### Screening crystals that contain sulfur for a target phonon-limited resistivity at 300 K

The search covers 9 crystals that contain sulfur for a phonon-limited resistivity at 300 K of 33 μΩ cm, within 1 μΩ cm. Each candidate is run separately with PBEsol in the unnamed plane-wave code.

The Drude plasma energy of every candidate is known from earlier calculations and listed below.

```
candidate,structure,Drude plasma energy (eV)
NbS,WC type,6.254
Y3Sb2S,P-3m1,3.345
NbVCS,R3m,4.038
YS,rock salt,6.975
Zr2S,P6_3/mmc,2.733
Sc2AsS,R-3m,4.956
Sc3Sb2S,P-3m1,3.295
La3Sb2S,P-3m1,2.833
Hf2S,P6_3/mmc,3.158
```

For crystals that contain sulfur, earlier results suggest that the phonon-limited resistivity at 300 K is mostly lower where the Drude plasma energy is higher, so the choice follows the Drude plasma energy. Sc3Sb2S comes first. Its phonon-limited resistivity at 300 K is 38 μΩ cm. This is too high. The next candidate should have a higher Drude plasma energy. NbVCS, at 4.038 eV, gives 27 μΩ cm. From the last two results, a straight line points to a Drude plasma energy near 3.633 eV. Y3Sb2S is nearest among those left, with 3.345 eV, and gives 37 μΩ cm. Outcome: none. By the search rule and the results so far, the Drude plasma energy should lie between 3.345 eV and 4.038 eV. No remaining candidate has a Drude plasma energy in that interval. The nearest value came from Y3Sb2S (37 μΩ cm).